Which of 12 films with (10-10) faces reaches a surface energy of 2.650 J/m², within 0.100 J/m²? To answer this, the surface energy is computed with PBEsol in GPAW 26.7.0 for one candidate at a time. For each candidate, the mean nearest-neighbour distance is known from previous calculations. The values are as follows.

```
candidate,crystal structure,film,mean nearest-neighbour distance (Å)
CdS(10-10),wurtzite,7.1 Å,2.45
Ta2NbP3(10-10),P-62m,9.9 Å,2.48
Zn(10-10),hcp,13.6 Å,2.59
Na3Bi(10-10),P6_3/mmc,9.4 Å,3.02
LuF3(10-10),P-3m1,10.1 Å,2.19
Nb2CN(10-10),R-3m,3.6 Å,2.05
ZnTe(10-10),wurtzite,14.8 Å,2.59
KTlCl2(10-10),P-3m1,7.5 Å,2.96
SiC(10-10),NiAs type,4.9 Å,1.97
CuRu(10-10),R-3m,6.0 Å,2.52
Sc2Al(10-10),P6_3/mmc,8.4 Å,2.83
ZrCdN2(10-10),R-3m,3.8 Å,2.14
```

Earlier results for films with (10-10) faces indicate that a larger mean nearest-neighbour distance mostly goes with a lower surface energy, and the workflow uses this to choose among the candidates.

The first candidate is SiC(10-10), whose surface energy comes out as 2.897 J/m².

This is too high, so the next candidate should have a larger mean nearest-neighbour distance. The choice is Nb2CN(10-10), whose mean nearest-neighbour distance is 2.05 Å, and it gives 2.658 J/m².

This crystal satisfies the target within the tolerance, which ends the search after two runs.